Target: density of 6.4 g/cm³, within 0.2 g/cm³, among 11 crystals of space group I-4. Method optB88-vdW, program CP2K, one candidate per run.

Already available for all candidates is the mean atomic mass:

| candidate | mean atomic mass (u) |
|---|---|
| GaInAu2S4 | 88.3 |
| Li2GaInS4 | 40.8 |
| ScPS4 | 34.0 |
| K2GaInS4 | 48.9 |
| YPS4 | 41.4 |
| BPO4 | 17.6 |
| AlPS4 | 31.0 |
| LaLuNb2S8 | 63.0 |
| ZnCu2SiSe4 | 67.1 |
| AlCu2BS4 | 36.6 |
| Ag2AsPN4 | 47.2 |

The selection was guided by earlier results for crystals of space group I-4, according to which those with a higher mean atomic mass mostly have a higher density. Li2GaInS4 is calculated first: 3.1 g/cm³. Since the result is too low, GaInAu2S4 follows, its mean atomic mass being higher at 88.3 u. It gives 6.3 g/cm³. With this result the search ends, since this crystal is the one being looked for.